Controlling the strain normal to the plane of Ni2SiGe (Pmc2_1) by biaxial strain in the (001) plane

At what biaxial strain in the (001) plane does the strain normal to the plane of Ni2SiGe (Pmc2_1) reach −1.3 % within 0.3 %? Runs with PBE+rVV10L in VASP 6.6.1 settle this. Calculations are available only at -3, -1.5, +1.5 and +3 %, so the answer must be chosen from these settings.

The first run, at +3 %, gives −2.5 %. The value so far is too low. Since a crystal that is stretched in a plane usually gets thinner across it, the next run uses −1.5 %, which gives 1.9 %. A linear estimate from the last two results puts the target at about +1.8 %, so the run is made at +1.5 %, the closest setting available, and gives −1.2 %. The result is within the tolerance, which ends the search after three runs.